The maximum zone-centre phonon frequency without LO shift of 9 crystals of two elements is calculated one by one with CHGNet 0.3.0 in the chgnet package until one comes within 20.0 cm⁻¹ of 249.5 cm⁻¹.

Each candidate's mean atomic mass is known beforehand and is shown in the following table.

```
candidate    structure  mean atomic mass (u)
HfCo2      cubic Laves                    99
LaS          rock salt                    85
LiCl          wurtzite                    21
FeIr3       Cu3Au type                   158
WO3          ReO3 type                    58
Si3Ge5            P3m1                    56
CuAu            P4/mmm                   130
SiC          NiAs type                    20
NaCl         rock salt                    29
```

Since earlier results for crystals of two elements show that those with a higher mean atomic mass mostly have a lower maximum zone-centre phonon frequency without LO shift, the mean atomic mass of each candidate offered a guide to where its maximum zone-centre phonon frequency without LO shift would lie. For the first candidate, NaCl, the calculated maximum zone-centre phonon frequency without LO shift is 108.1 cm⁻¹. The result is too low. Turning to a lower mean atomic mass, the next candidate is SiC (20 u), which gives 632.3 cm⁻¹. According to a straight line through the last two results, a mean atomic mass of about 27 u should meet the target. The closest of the remaining crystals is LiCl, with 21 u, which gives 290.2 cm⁻¹. Taken together, the results so far and the rule that guided the search place the mean atomic mass of the wanted crystal between 21 u and 29 u. None of the candidates still untried falls within that interval, so the search ends here after three runs. The closest result was that of LiCl, at 290.2 cm⁻¹.